Question for this entry: at which strain along [010] under uniaxial stress does the band gap of In4Cu4Se7S (Imm2) come to 0.78 eV (within 0.01 eV)? I answer it with HSE06 runs in VASP. The crystal structures had been relaxed with r2SCAN before these calculations. Runs are possible at -3.6, -2.4, -1.2 and 0 % and at no other setting.

I started at -2.4 % and got 0.73 eV.

Below target. One run is not enough to choose a direction, so next is 0 %, giving 0.78 eV.

Good enough: the result is within tolerance, and I made two runs in total.